Finding the pressure that gives CaSnO3 (R3m) a target volume per atom

Which pressure brings the volume per atom of CaSnO3 (R3m) to 13.71 Å³, within 0.06 Å³? The answer is sought with CHGNet 0.3.0 in the chgnet package. Calculations are available only at the following settings: 0, 4, 8 and 16 GPa.

A first calculation at 16 GPa yields 12.43 Å³. The value so far is too low. Since pressure lowers the volume per atom, the next run moves to 8 GPa, which gives 13.00 Å³. The linear estimate from the last two runs is about -2.0 GPa. We take 0 GPa, the nearest setting available, and obtain 13.71 Å³. That falls within the tolerance, which ends the search. It took three runs in total.